Matching a target elastic constant C12 within a set of crystals of space group I-42m

We searched 9 crystals of space group I-42m for an elastic constant C12 of 146.83 GPa (within 4.00 GPa). The elastic constant C12 of each candidate was computed in turn with MACE-MPA-0 in MACE.

Each candidate's volume per atom is already available from earlier calculations, and we list these values here.

| candidate | volume per atom (Å³) |
|---|---|
| Zr2HfTaO8 | 11.4 |
| In2CdGeAs4 | 28.1 |
| In2CdGeSb4 | 34.4 |
| In2CdGeP4 | 24.9 |
| ZrHf2NbO8 | 11.4 |
| ZnAu2SnTe4 | 32.8 |
| V2CrO6 | 10.7 |
| Mg2InAgS4 | 24.2 |
| In2CdGeBi4 | 37.6 |

In earlier results for crystals of space group I-42m, candidates with a larger volume per atom mostly had a lower elastic constant C12, so we let the volume per atom steer the search.

We begin with In2CdGeBi4, whose elastic constant C12 comes out at 29.74 GPa. The result falls short of the target, which points to a smaller volume per atom. We therefore take Zr2HfTaO8 (11.4 Å³) and obtain 126.10 GPa. Being below the target, this calls for a candidate with a smaller volume per atom. V2CrO6, at 10.7 Å³, gives 146.19 GPa. This is close enough to 146.83 GPa to satisfy the tolerance, and we take this crystal as the result.